The goal is a band gap of 1.181 eV for NaLiS2 (P3m1), within 0.040 eV. We look for the share of S replaced by Se that gives it. The runs use PBE+D3(BJ) in VASP. The geometries were fixed in advance. They had been relaxed with PBE. Nothing between the listed points is computed. The available settings are 0, 25, 50, 75 and 100 %.

Start with 100 %. The value comes out at 0.328 eV. At the extreme setting used first, the computed value is too low. The remaining settings lie on a single side, and 75 % is taken next. It gives 0.480 eV. Right direction, too small a step. We push on to 50 %. The result is 0.649 eV. The value improved but has not reached the target. So we continue to 25 %, which gives 0.890 eV. We moved toward the target but stopped short. The next run is at 0 %, further on. That gives 1.163 eV. That is close enough to the target. The search took five runs.